**Data on films with (100) faces that contain germanium: selection by work function**

Among 9 films with (100) faces that contain germanium, a crystal with a work function of 4.26 eV, within 0.02 eV, is sought. Calculations with PBE in the unnamed code are carried out for one candidate after another.

For each candidate, the mean nearest-neighbour distance had already been calculated. These values are collected in the table below.

| candidate | crystal structure | film | mean nearest-neighbour distance (Å) |
|---|---|---|---|
| NiGe(100) | Pnma | 13.5 Å | 2.366 |
| WMo3Si2Ge2(100) | – | 10 Å, W at the surface | 2.519 |
| CeCu2Ge2(100) | I4/mmm | 4.2 Å | 2.556 |
| NiPdSiGe(100) | Pmn2_1 | 8.4 Å | 2.353 |
| NbMnGe4(100) | C2/m | 4.2 Å | 2.647 |
| Ru2SiGe(100) | P2_1 | 4.8 Å | 2.435 |
| SiGe2Pb(100) | Pmn2_1 | 6.3 Å | 2.506 |
| MoSiGe(100) | Pmn2_1 | 5.1 Å | 2.523 |
| Co3PdIr3Si3Ge2(100) | – | 14 Å, Pd at the surface | 2.370 |

Among films with (100) faces that contain germanium, a larger mean nearest-neighbour distance has mostly been found together with a smaller work function in earlier results, and the selection was guided accordingly. The calculation for the first candidate, Co3PdIr3Si3Ge2(100), yields 4.73 eV. A crystal with a larger mean nearest-neighbour distance is required, as the last value is too high. CeCu2Ge2(100), whose mean nearest-neighbour distance is 2.556 Å, yields 3.99 eV. A straight line through the last two results puts the target at a mean nearest-neighbour distance of about 2.488 Å. Of the remaining candidates, SiGe2Pb(100) comes closest with 2.506 Å, and it gives 4.15 eV. The last value lies below the target. Moving to a smaller mean nearest-neighbour distance, Ru2SiGe(100) (2.435 Å) is calculated, and 4.53 eV is obtained. The search was stopped after four runs. A mean nearest-neighbour distance between 2.435 Å and 2.506 Å is expected for the wanted crystal, as inferred from the results collected and from the rule followed in the search. None of the candidates left untried lies in that interval. Of the crystals computed, SiGe2Pb(100) came closest, with 4.15 eV.